**Adjustment of the lattice parameter c of Zn (hcp) by pressure**

At which pressure does the lattice parameter c of Zn (hcp) come to 4.97 Å, to within 0.03 Å? Calculations with r2SCAN in GPAW 26.7.0 are used to answer this. Calculations are available only at the following settings: 0, 4, 8 and 12 GPa.

A first calculation at 0 GPa returns 5.03 Å. So far the result is too high. It is known that pressure usually shortens the lattice parameters. The search therefore moves to 8 GPa, which yields 4.77 Å.

With the target enclosed by the runs at 0 GPa and 8 GPa, the following calculation is made at the intermediate setting 4 GPa, giving 4.88 Å. The search ends without a setting that satisfies the tolerance. The results for 0 GPa and 4 GPa, which are adjacent among the available settings, bracket the target of 4.97 Å, yet both fall outside the tolerance. The nearest result is 5.03 Å, at 0 GPa. A straight line between the two points meets the target at approximately 1.6 GPa.